**Finding the share of O replaced by S that gives Ba3Sr3Pb2O2 (P-4m2) a chosen volume per atom**

PBE calculations in VASP 6.6.1 are used to find the share of O replaced by S at which the volume per atom of Ba3Sr3Pb2O2 (P-4m2) equals 35.70 Å³ to within 0.50 Å³. Runs are available at 0, 25, 50, 75 and 100 % and at no other settings.

The first run, at 100 %, gives 41.07 Å³. With the first run at a limit of the range and its value too high, the remaining choices all lie on one side. The run at 50 % yields 35.81 Å³. That is within the tolerance, and the search stops here, after two runs in total.